My goal was to find, among 9 crystals of space group Cm, one whose longitudinal speed of sound comes to 6.808 km/s within 0.200 km/s. I ran PBEsol calculations in VASP for one candidate at a time. The table below lists the volume per atom of each candidate, which I took from earlier calculations.

| candidate | volume per atom (Å³) |
|---|---|
| Al2Ga3AsP4 | 20.73 |
| Sc3GaN4 | 12.73 |
| Ba2Mg4Bi3As | 31.52 |
| MgCd3Te4 | 34.03 |
| Mg6Te5Se | 32.09 |
| B4P3N | 10.11 |
| Al4GaAsP4 | 20.86 |
| Al4SbAs3 | 24.42 |
| YAlGaInN4 | 13.69 |

I chose with one rule in mind: for crystals of space group Cm, earlier results show the volume per atom and the longitudinal speed of sound mostly move in opposite directions, so a larger volume per atom points to a lower longitudinal speed of sound.

The first crystal I calculated was MgCd3Te4, which gave 3.273 km/s. That was too low. I tried Al4GaAsP4 next, with a volume per atom of 20.86 Å³, which is smaller, and found 6.934 km/s. So this one fits, and I did not need to look further.